Using MACE 0.3.16 with MACE-MPA-0, candidates from 11 crystals of space group P-3m1 are calculated one by one until the volume per atom matches 10.58 Å³ within 0.70 Å³.

The following table gives the mean atomic mass, which is known in advance for all candidates:

<table>
<tr><th>candidate</th><th>mean atomic mass (u)</th></tr>
<tr><td>ZrMoN2</td><td>54</td></tr>
<tr><td>Li2SnN2</td><td>32</td></tr>
<tr><td>Mn3Cu3Sn2</td><td>74</td></tr>
<tr><td>K2BaS2</td><td>56</td></tr>
<tr><td>InPd</td><td>111</td></tr>
<tr><td>RhRu</td><td>102</td></tr>
<tr><td>Ba3CaRu2O9</td><td>53</td></tr>
<tr><td>Bi2O3</td><td>93</td></tr>
<tr><td>TiNb2N3</td><td>46</td></tr>
<tr><td>AlIn2Sb3</td><td>104</td></tr>
<tr><td>GaCu2BiO4</td><td>59</td></tr>
</table>

Earlier results for crystals of space group P-3m1 show that those with a higher mean atomic mass mostly have a larger volume per atom, and this guides the choice. The first candidate is K2BaS2, with a volume per atom of 33.29 Å³. Too high. A lower mean atomic mass is needed, so Li2SnN2 (32 u) is next, giving 10.35 Å³. Since the result lies within the tolerance, the search is over and this crystal is the one sought.